The aim here is to find the strain along [001] under uniaxial stress at which the volume per atom of SiGe3 (P-4m2) equals 22.40 Å³ to within 0.02 Å³. The calculations use Tersoff as implemented in LAMMPS. Calculations are available only at 0, +1.5, +3 and +4.5 %.

The first run, at 0 %, gives 21.93 Å³.

It is known that stretching a crystal usually gives it more volume. Given a result that is too low, the search continued with +3 %, which gave 22.25 Å³.

A linear estimate from the last two runs places the target near +4.4 %. The closest setting that can be used is +4.5 %, and it yields 22.40 Å³.

This lies within the tolerance, and the search ends after three runs.